## Finding the biaxial strain in the (11-20) plane that gives Al5GaN6 (P31m) a chosen strain normal to the plane

For Al5GaN6 (P31m), we search for the biaxial strain in the (11-20) plane that brings the strain normal to the plane to 1.19 %, accepting any result within 0.10 %. All runs use PBE in ABINIT. Runs are available at -2, -1, +1 and +2 % and at no other settings.

At +1 %, the starting point, the calculation yields -0.58 %. The value obtained so far is too low. Since a crystal that is stretched in a plane usually gets thinner across it, the next run uses -1 %, which gives 0.61 %. A straight line through the last two runs reaches the target at about -2.0 %. The nearest available setting is -2 %, which gives 1.25 %. This is within the tolerance, so the search is complete.